The question here is at which isotropic strain the width of the top valence band of MgSe (rock salt) reaches 2.35 eV, within 0.01 eV. We answer it with r2SCAN calculations in the unnamed code. The available settings are limited to 0, +1.44, +1.8 and +2.47 %.

We start at +1.8 % and get 2.32 eV. Too low so far. To see which way the value moves, we make a second run at +2.47 %, which gives 2.26 eV.

A linear estimate from the last two runs points to about +1.46 %. The nearest setting we can use is +1.44 %, and it gives 2.35 eV. This lies within the tolerance around the target of 2.35 eV, and the search stops after three runs.